Calculations with PBEsol in GPAW 26.7.0 were made to find at which biaxial strain in the (010) plane the density of SiGeSn2O8 (Cmmm) would come to 6.280 g/cm³, with a tolerance of 0.008 g/cm³. Calculations could be performed at -1.5, -1, -0.5 and 0 %, and at these settings alone.

The search began at 0 %, where the value came out at 6.229 g/cm³. The value obtained so far was too low. Since stretching a crystal usually lowers its density, the next run used −0.5 %, which gave 6.283 g/cm³. This result met the target of 6.280 g/cm³ within the tolerance, which ended the search after two runs. By interpolation between the runs, exactly 6.280 g/cm³ corresponded to about −0.472 %.